## Search among crystals of four elements for a given effective electron mass

Which of 10 crystals of four elements has an effective electron mass of 0.32 mₑ, within 0.01 mₑ? Candidates are calculated one at a time with PBEsol in VASP 6.6.1.

Earlier calculations give the band gap of each candidate:

```
candidate,structure,band gap (eV)
ScAlCdO4,R3m,1.7
TiPbSO2,Pmm2,0.5
Mg4Te2SeS,P-42m,1.7
ScBiSeO2,I4mm,1.3
Sr2MgGe2O7,P-42_1m,3.6
Zn5CdTe5Se,P3m1,0.4
LiTa2CuO6,R32,0.9
Mg2ZrHfO6,Fm-3m,0.8
Al2GaInSb4,P-42m,0.3
YInSi2O7,C2,3.6
```

Earlier results for crystals of four elements indicate that those with a larger band gap mostly have a larger effective electron mass, and the search uses this.

Sr2MgGe2O7 comes first and gives 0.40 mₑ. Too high. A candidate with a smaller band gap is next, ScAlCdO4 (1.7 eV), which gives 0.32 mₑ. The crystal therefore meets the target 0.32 mₑ, which completes the search.